The task is to find, among 14 crystals that contain titanium, a crystal whose density of states near the Fermi level is 0.87 states/eV per atom to within 0.03 states/eV per atom. Candidates are computed one by one with PBEsol in Quantum ESPRESSO 7.5. From earlier calculations, the candidates have these values of mean nearest-neighbour distance:

```
candidate  structure  mean nearest-neighbour distance (Å)
TiAu4           I4/m                                 2.79
TiMo2         P2_1/m                                 2.67
Ti4AlSiC2         Pm                                 2.16
HfTi2C2N       P-3m1                                 2.17
Ti4C3N          R-3m                                 2.12
TiPb2C3         P3m1                                 2.02
Sr2TiNbO6       I4/m                                 2.11
TiNbWSi6          P2                                 2.53
Hf4TiN5         C2/m                                 2.20
Ti2AlN      P6_3/mmc                                 2.25
Zr2TiWSi4       Pmm2                                 2.58
Ti4TaC5       I4/mmm                                 2.13
Ti2ZnPd       P4/mmm                                 2.69
TiNb2Al       P4/mmm                                 2.80
```

We choose with a rule drawn from earlier results for crystals that contain titanium: a larger mean nearest-neighbour distance mostly means a higher density of states near the Fermi level.

1. The first candidate is Ti2AlN, with a density of states near the Fermi level of 0.46 states/eV per atom.
2. Too low. The next candidate, TiMo2, has a larger mean nearest-neighbour distance (2.67 Å) and gives 0.88 states/eV per atom.

This is the crystal we were looking for, and the search ends here.